### Matching the elastic constant C44 to a target across crystals that contain silver

Among 11 crystals that contain silver, which reaches an elastic constant C44 of 85 GPa to within 3 GPa? UPET 0.3.1 calculations with PET-OMAD-S, one candidate at a time, will tell. For every candidate, the formation energy is already available from previous calculations and is listed below.

```
candidate   structure  formation energy (eV/atom)
AgAu           P4/mmm                      −0.058
Cu2AgPt          R-3m                      −0.018
InAgS2          I-42d                      −0.431
Cu4Ag2AuSn       P3m1                       0.175
MgZnAg6        P4/mmm                      −0.105
Mg2AlAgSe4      I-42m                      −0.893
ZnAgPt6        P4/mmm                      −0.150
AlCd2AgSe4      I-42m                      −0.568
ZnAg2GeTe4        I-4                      −0.111
TaNbAg2        P4/mmm                       0.276
InAg2Au          P3m1                       0.011
```

In earlier results for crystals that contain silver, formation energies and elastic constants C44 mostly rise together: a higher formation energy, a higher elastic constant C44. The selection follows this trend.

The calculation for ZnAg2GeTe4, the first candidate, yields 23 GPa. Too low, so next comes a crystal with a higher formation energy: TaNbAg2, at 0.276 eV/atom. It gives 85 GPa. This crystal matches the target value 85 GPa, so the search stops after two runs.